The aim was to find the shear strain between [11-20] and [0001] that brings the maximum zone-centre phonon frequency without LO shift of BaSi2 (CdI2 type) to 351.5 cm⁻¹, within a tolerance of 0.4 cm⁻¹, on the basis of MACE-MPA-0 calculations carried out in MACE 0.3.16. Runs can be carried out only at 0, +1.5, +3 and +4.5 %, with no intermediate settings.

At +4.5 %, the initial run returns 354.2 cm⁻¹. With the first run placed at one end of the range of settings and its result too high, all remaining candidates lie on a single side. Among them, +1.5 % comes next, and it gives 348.6 cm⁻¹. According to a linear estimate from the last two runs, the target is reached at about +3.1 %. At +3 %, the closest available setting, we find 351.3 cm⁻¹. The value is within the tolerance, which ends the search.

Each of the runs mentioned above appears in the table below, which preserves the order of execution.

```
strain (%)	max. phonon at Γ, no LO shift (cm⁻¹)
4.5	354.2
1.5	348.6
3	351.3
```